# Setting pressure for a target refractive index at 193 nm in Kr (fcc)

This entry seeks the pressure at which Kr (fcc) has a refractive index at 193 nm of 1.740. A deviation of 0.010 is accepted. The runs use HSE06+D3 in VASP 6.6.1. Each run must use one of the settings 0, 2, 4, 6 and 8 GPa.

The first run, at 0 GPa, gives 1.435. The first setting tried was the outermost one available. The value it produced was too low. Only one direction is left open. The next run uses 2 GPa and returns 1.590. The last two runs define a straight line. It meets the target at about 3.9 GPa. At 4 GPa, the nearest setting, the value is 1.654. Drawing a straight line through the last two results gives about 6.7 GPa. The closest setting available is 6 GPa. It yields 1.699. By a linear estimate, the target lies near 7.8 GPa. The next run uses 8 GPa, which is nearest. It gives 1.735. This is close enough to the target. No further runs are needed.

The table below lists all runs in the order in which they were made.

```
pressure (GPa)  refractive index at 193 nm
0                                    1.435
2                                    1.590
4                                    1.654
6                                    1.699
8                                    1.735
```